**Finding the pressure at which SrHfAl2O6 (R32) reaches a target band gap**

To answer at which pressure the band gap of SrHfAl2O6 (R32) reaches 3.910 eV within 0.020 eV, runs with LDA in SIESTA 5.4.2 are carried out. Before these calculations, all structures were relaxed with r2SCAN. Within this work, runs are possible at 0, 4, 8 and 16 GPa and at no other settings.

Starting at 0 GPa, the calculation gives 3.737 eV. Because the opening run already used the outermost setting and came out too low, the search could move in one direction only. The next run used 8 GPa, with the result 3.867 eV. Still short of the target after a step in the right direction, the search goes on to 16 GPa. The result is 3.962 eV. Neither of the adjacent settings 8 GPa and 16 GPa meets the tolerance, although the target of 3.910 eV lies between their results. The closest result belongs to 8 GPa, with 3.867 eV. A linear estimate between the two puts the crossing at roughly 11.6 GPa.